Among 8 crystals of space group P-62m that contain phosphorus, the search is for one with a density of 5.1 g/cm³ within 0.2 g/cm³, using r2SCAN calculations in the unnamed plane-wave code, one candidate at a time.

Already known for all candidates, the mean atomic mass is listed below.

| candidate | mean atomic mass (u) |
|---|---|
| Ca3Ag3SbP2 | 69.73 |
| Nb6As5P | 80.25 |
| CaAgP | 59.64 |
| Ta6As5P | 124.27 |
| Mo6As5P | 81.77 |
| Ca3Ag3AsP2 | 64.52 |
| BaNaP | 63.76 |
| Ca2PH3O6 | 17.51 |

In earlier results for crystals of space group P-62m that contain phosphorus, the density is mostly higher where the mean atomic mass is higher. This is used to choose the next candidate.

The search opens with Ta6As5P, which gives 12.1 g/cm³. With the result too high, CaAgP is chosen for its lower mean atomic mass of 59.64 u. It yields 5.0 g/cm³. This crystal is the one the search was looking for, found after two runs.